There are 12 crystals with the half-Heusler structure to choose from. We want a shear modulus of 80 GPa, with a tolerance of 3 GPa. UPET computes one candidate at a time with PET-OMat-S. Earlier calculations give the formation energy of each candidate. The table lists these values.

| candidate | formation energy (eV/atom) |
|---|---|
| NiMoSi | 0.028 |
| TiNiSi | −0.750 |
| VFeSb | −0.203 |
| HfNiSn | −0.634 |
| VFeP | −0.700 |
| CuAgSn | 0.037 |
| TiGaAu | −0.411 |
| TaFeSb | −0.276 |
| MgCuSb | −0.264 |
| VCoSn | −0.130 |
| AlCoCu | 0.199 |
| BaSrSi | −0.307 |

The choice rests on earlier results for crystals with the half-Heusler structure. There, a higher formation energy mostly comes with a lower shear modulus. The first candidate is AlCoCu. Its shear modulus comes out as 4 GPa. The result lies below the target. So we move to a lower formation energy. TiGaAu, with −0.411 eV/atom, gives 50 GPa. This is too low. So a crystal with a lower formation energy comes next. That is HfNiSn, with a formation energy of −0.634 eV/atom. It gives 78 GPa. This crystal meets the target of 80 GPa. The search stops here.